### Search over strain along [11-20] under uniaxial stress for a target density of InAgO2 (R-3m)

I wanted to know at which strain along [11-20] under uniaxial stress the density of InAgO2 (R-3m) reaches 7.32 g/cm³, within 0.01 g/cm³. I answered this with calculations using PBEsol in VASP. The answer has to come from runs at -3, -2, -1 and 0 %, as I cannot run at any other setting.

My first run was at -1 %, and the result is 7.25 g/cm³. The current value is too low. From physics, stretching a crystal usually lowers its density. The next setting is therefore -2 %, and there the value is 7.28 g/cm³. A straight line through the last two runs reaches the target at about -3.3 %. The nearest setting available is -3 %, which gives 7.32 g/cm³. That result lies close enough to the target of 7.32 g/cm³, and the search stops after three runs.